We set out to find which strain along [1-100] under uniaxial stress gives Ga2SeS (P6_3mc) a uniaxial stress of 0.862 GPa, within 0.200 GPa, by calculating with PBE+D3 in SIESTA. The choice is limited, as the calculations can be carried out only at -2, -1, +1 and +2 %.

The opening run is made at −2 % and returns −1.730 GPa.

At this point the value is too low. It is well established that more stretching needs more tensile stress, so +1 % is the sensible next step. It gives 0.935 GPa.

That lies within the tolerance, and no further runs are needed.